**How a crystal with a target shear modulus is picked out from crystals with the cubic perovskite structure**

The task is to find which of 10 crystals with the cubic perovskite structure has a shear modulus of 55.54 GPa, within 5.00 GPa. For this, the shear modulus of one candidate after another is calculated with r2SCAN+rVV10, using VASP. Earlier calculations have provided the mean nearest-neighbour distance of all candidates. They are collected in the following table.

```
candidate  mean nearest-neighbour distance (Å)
KCoF3                                    2.175
KTaO3                                    2.159
KNiF3                                    2.159
CsCdCl3                                  2.828
KCdF3                                    2.371
KCdCl3                                   2.795
RbNbO3                                   2.183
KNbO3                                    2.159
RbCdCl3                                  2.806
KMgF3                                    2.140
```

Among crystals with the cubic perovskite structure, a larger mean nearest-neighbour distance has mostly been found together with a lower shear modulus in earlier results. The search is guided by this rule. First, KNiF3 is calculated, and a value of 46.01 GPa is found. A smaller mean nearest-neighbour distance should bring the value up, so KMgF3 is chosen, with 2.140 Å. Its result is 55.12 GPa. This result lies within the tolerance, and the search among the crystals is stopped here after two runs.